# Which of the crystals of space group R3m reaches the wanted Young's modulus

Among 13 crystals of space group R3m, which has a Young's modulus of 27 GPa, within 6 GPa? To find out, we calculated the Young's modulus of one candidate at a time with MACE-MPA-0+D3(BJ) in MACE.

From earlier calculations, the formation energy of each candidate is known. We list these values here.

```
candidate    formation energy (eV/atom)
BiAsTe2S                          -0.18
MgAlGa3CdO8                       -2.30
InCdSbS                           -0.32
Sc2Al2InN5                        -1.28
Al3Ga2As3P2                       -0.43
CdPbSeS                           -0.59
BeSnAs2                           -0.07
In4SeS3                           -0.58
ZnSnO3                            -1.61
AgBiPI                            -0.12
Ga2TeSe                           -0.45
AlGaIn3As5                        -0.23
Zn2Cd2TeSe3                       -0.51
```

The choice is guided by earlier results for crystals of space group R3m: those with a higher formation energy mostly have a lower Young's modulus.

We started with CdPbSeS, which gives 63 GPa.

Since the result is too high, we moved to a higher formation energy and calculated InCdSbS (-0.32 eV/atom), obtaining 38 GPa.

Fitting a straight line to the last two results gives a formation energy of about -0.20 eV/atom for the target. The next candidate is BiAsTe2S (-0.18 eV/atom), the nearest one remaining, which gives 30 GPa.

This crystal therefore meets the requirement, and no further candidates need to be calculated.